Calculations with r2SCAN+rVV10 in VASP are made one candidate at a time to find which of 10 crystals that contain tellurium has a minimum direct gap of 0.235 eV, within 0.030 eV. The calculations used structures previously relaxed with PBE+D3(BJ).

Known values of mean atomic mass for all candidates are given below.

```
candidate	mean atomic mass (u)
ScBiSb2Te3Se3 (Pm)	111.72
Ga2TeSe (Cm)	86.50
AlPTe2S2 (C2)	62.88
In2Sb2Te3Se3 (Cm)	109.29
BiSbTe3 (R3m)	142.71
Ga3In9TeSe6S5 (P31m)	83.51
GaTe (P6_3/mmc)	98.66
ScGaTeSe2 (R3m)	80.04
Bi2Sb2Te3S3 (C2/m)	114.05
WMoTeSe3 (Imm2)	107.38
```

In earlier results for crystals that contain tellurium, the minimum direct gap is mostly smaller when the mean atomic mass is higher. This relation is used to select the next candidate. First, In2Sb2Te3Se3 is calculated. Its minimum direct gap is 0.428 eV. The result is too high. The next candidate, Bi2Sb2Te3S3, has a higher mean atomic mass (114.05 u) and gives 0.313 eV. With the result too high, the search turns to a higher mean atomic mass. BiSbTe3, with 142.71 u, gives 0.234 eV. The search ends here, since this crystal meets the target within the tolerance.